Sought is a crystal among 9 crystals of four elements whose formation energy is -2.358 eV/atom (within 0.080 eV/atom). Candidates are calculated one after the other with PBEsol, using Quantum ESPRESSO. The mean nearest-neighbour distance of each candidate, known from earlier calculations, is listed in the table below.

| candidate | structure | mean nearest-neighbour distance (Å) |
|---|---|---|
| ScV2GaO8 | P-1 | 1.804 |
| Sr3MgFe2O6 | P4/mmm | 2.112 |
| Al2GaInO6 | Cm | 1.848 |
| CaLaNi2S6 | Fm-3m | 2.423 |
| Mg2Cd3Co3O8 | Pm | 1.985 |
| YBi2ClO4 | P4/mmm | 2.383 |
| InCd2CuS4 | I-42m | 2.369 |
| TiMoSiC | R3m | 2.232 |
| CdHg3TeS3 | P3m1 | 2.573 |

Among crystals of four elements, a larger mean nearest-neighbour distance has mostly been found together with a higher formation energy in earlier results. The choice of the next candidate was guided by this. ScV2GaO8 is calculated first, and its formation energy comes out as -2.542 eV/atom. The value lies below the target, and a candidate with a larger mean nearest-neighbour distance is taken: Al2GaInO6 (1.848 Å), which gives -2.390 eV/atom. The search is complete at this point. The crystal sought is this one, found after two runs.